Our goal is to find, among 12 crystals of space group Cmmm, a crystal with a longitudinal speed of sound of 6.80 km/s, to within 0.10 km/s. The longitudinal speed of sound is calculated with MACE-MPA-0 in MACE, one candidate at a time.

The table below lists the volume per atom for each candidate, taken from earlier calculations.

<table>
<tr><th>candidate</th><th>volume per atom (Å³)</th></tr>
<tr><td>Mn3Zn2Au</td><td>14.719</td></tr>
<tr><td>CsKFe4As4</td><td>21.005</td></tr>
<tr><td>ErNbO4</td><td>13.467</td></tr>
<tr><td>Al5CoNi4</td><td>11.931</td></tr>
<tr><td>NaLiTa2Se6</td><td>24.043</td></tr>
<tr><td>YCo4Ni</td><td>13.861</td></tr>
<tr><td>Cu3Ir</td><td>12.717</td></tr>
<tr><td>SnPb3Se4</td><td>29.592</td></tr>
<tr><td>ScNi4Pt</td><td>13.852</td></tr>
<tr><td>SrLiNb2O6</td><td>12.821</td></tr>
<tr><td>NbReW</td><td>16.315</td></tr>
<tr><td>ZnCdO2</td><td>15.327</td></tr>
</table>

Earlier results for crystals of space group Cmmm show that those with a larger volume per atom mostly have a lower longitudinal speed of sound, and we use this to guide the choice.

Our first choice is Cu3Ir, and we get 4.55 km/s. This is below the target. The next crystal is Al5CoNi4, whose volume per atom of 11.931 Å³ is smaller. It gives 6.80 km/s. That matches the target of 6.80 km/s, and we can stop after two runs.